The aim is to find the biaxial strain in the (001) plane at which the volume per atom of FePt (P4/mmm) reaches 13.460 Å³, within 0.020 Å³. This is determined by calculations with WC in GPAW. Calculations are available only at the following settings: -1.6, -0.8, 0, +0.8 and +1.6 %.

At 0 %, the starting point, the calculation returns 13.563 Å³. At this stage the result is too high. It is known that stretching a crystal usually gives it more volume. The search therefore moves to -1.6 %, where the calculated value is 13.334 Å³. The straight line through the two latest results crosses the target at about -0.72 %. Accordingly, the next run is made at -0.8 %, the closest available setting. It gives 13.450 Å³. This result is within the tolerance, and the search ends after three runs.